The aim is to find the share of Al replaced by Ga at which the band gap of Al5InAs5P (Cm) equals 2.629 eV to within 0.060 eV. Calculations were performed with PBE0@PBE in GPAW 26.7.0. All crystal structures were relaxed beforehand with r2SCAN. Within this data set, the setting takes the values 0, 40, 60, 80 and 100 % only.

A first run was made at 80 %. It gives 1.928 eV. The result lies below the target. A second run at 100 %, needed to establish the direction, gives 1.757 eV. The previous change moved the value away from the target. A run on the opposite side, at 40 %, gives 2.430 eV. The value approached the target but did not reach it. The next run, at 0 %, yields 2.752 eV. The results at the neighbouring settings 0 % and 40 % enclose the target of 2.629 eV, and both miss it by more than the tolerance. The closest value, 2.752 eV, belongs to 0 %. Linear interpolation places the target near 15 %.